The question is simple: for which biaxial strain in the (0001) plane does the Fermi velocity of WMoN2 (P-3m1) come to 6.96 ×10⁵ m/s, within a margin of 0.02 ×10⁵ m/s? Calculations with PBE+rVV10L in VASP supply the answer. The calculations can only be run at a fixed set of settings, however: 0, +1.2, +2.4 and +3.6 %.

We begin at +3.6 %, which yields 6.74 ×10⁵ m/s. The search began at an extreme setting, and the result came out too low. That leaves settings on one side only. Trying +1.2 % next gives 7.10 ×10⁵ m/s. A linear estimate from the last two runs points to roughly +2.1 %, so the next run is at +2.4 %, the nearest available, giving 6.95 ×10⁵ m/s. This falls within the tolerance of the target, and the search ends after three runs.